**Screening of crystals that contain oxygen for a specified elastic constant C12**

To find which of 8 crystals that contain oxygen reaches an elastic constant C12 of 122.0 GPa to within 3.0 GPa, candidates were calculated in turn using PBEsol as implemented in CP2K.

For each candidate, the volume per atom had already been calculated. These values are as follows.

| candidate | structure | volume per atom (Å³) |
|---|---|---|
| BaZrO3 | cubic perovskite | 14.913 |
| Ca3SnO | Pm-3m | 22.385 |
| HfO2 | P4_2/nmc | 10.701 |
| Sr2TiPbO6 | P4/mmm | 13.841 |
| CsNbO3 | P4mm | 17.981 |
| CdO | zinc blende | 16.391 |
| ZnSnO3 | R32 | 11.754 |
| TaPbNO2 | P4/mmm | 13.254 |

In earlier results for crystals that contain oxygen, the elastic constant C12 mostly falls as the volume per atom rises, and this relation guided which candidate came next.

The search begins with BaZrO3, which gives 81.4 GPa.

This is too low, so a crystal with a smaller volume per atom is taken next: ZnSnO3, with a volume per atom of 11.754 Å³. It gives 141.7 GPa.

A straight line through the last two results puts the target at a volume per atom of about 12.786 Å³. Of the remaining candidates, TaPbNO2 comes closest with 13.254 Å³, and it gives 116.9 GPa.

The search ended without a match. Taken together, the results and the rule that guided the search place the sought crystal at a volume per atom between 11.754 Å³ and 13.254 Å³, yet none of the remaining candidates falls within that interval. The closest value obtained was that of TaPbNO2, at 116.9 GPa.